# Searching crystals that contain zinc for a given band gap

We have 14 crystals that contain zinc and want the one whose band gap is 1.0 eV, give or take 0.1 eV. Using vdW-DF-cx in SIESTA 5.4.2, we compute the band gap candidate by candidate. For reference, these are the mean nearest-neighbour distances of the candidates from earlier calculations.

```
candidate              mean nearest-neighbour distance (Å)
Sr2ZnCu2S2O2 (I4/mmm)                                 2.32
ZnS (zinc blende)                                     2.33
ZnSnS2 (P4mm)                                         2.53
MgZnO2 (Fmm2)                                         1.99
ZnCd2SeS2 (Imm2)                                      2.44
CdZnS2 (P-6m2)                                        2.40
Mg3ZnO4 (P4/mmm)                                      2.12
ZnSn2SeS2 (Imm2)                                      2.51
CaZn3Cu2 (P6/mmm)                                     2.62
Zn2TeSe (P-4m2)                                       2.54
Zn3In2Ni3 (Pmm2)                                      2.55
ZrZn4Si2GeN8 (P1)                                     1.86
ZnAu (R-3m)                                           2.76
MgZnO2 (Cm)                                           1.98
```

Earlier results for crystals that contain zinc show that those with a larger mean nearest-neighbour distance mostly have a smaller band gap. We use this to guide the choice.

1. First up is ZnSn2SeS2, with a band gap of 0.0 eV.
2. That is too low, so next we take a crystal with a smaller mean nearest-neighbour distance: Sr2ZnCu2S2O2, whose mean nearest-neighbour distance is 2.32 Å. It gives 1.0 eV.

That is within the tolerance, so the search is over.